### The minimum direct gap of crystals that contain germanium and the search for a target value

The task is to find, among 9 crystals that contain germanium, a crystal with a minimum direct gap of 1.72 eV within 0.07 eV. We calculate one candidate after another with PBE0@PBE, using GPAW 26.7.0. The crystal structures come from an earlier relaxation with r2SCAN+rVV10. We already know the mean atomic mass of all candidates, as the following table shows.

| candidate | mean atomic mass (u) |
|---|---|
| Sr2GeSnF8 (P4mm) | 43.21 |
| GeBi2Sb2S7 (P3m1) | 79.88 |
| Ge5Sn3Se4S4 (Pm) | 72.71 |
| Ge3SnTeSe3 (Pm) | 87.64 |
| MgZrGe2O5 (P3m1) | 37.86 |
| GeBi2Sb2Te7 (P3m1) | 135.61 |
| Ge4TeSe2S (Pm) | 76.02 |
| GeH (P-3m1) | 36.82 |
| Ge2Sn2Te3Se (Pm) | 105.56 |

Among crystals that contain germanium, a higher mean atomic mass mostly goes with a smaller minimum direct gap, according to earlier results. This guides which candidate I pick next.

We begin the search with GeBi2Sb2Te7. Its minimum direct gap comes out as 1.18 eV. With the result below the target, we turn to a lower mean atomic mass. The candidate Ge2Sn2Te3Se has a mean atomic mass of 105.56 u and gives 1.50 eV. The last two results suggest, by a straight line, a mean atomic mass of about 84.90 u for the target. Among the candidates left, Ge3SnTeSe3 (87.64 u) is nearest, and its result is 1.70 eV. The search stops here, after three runs, because this crystal meets the target closely enough.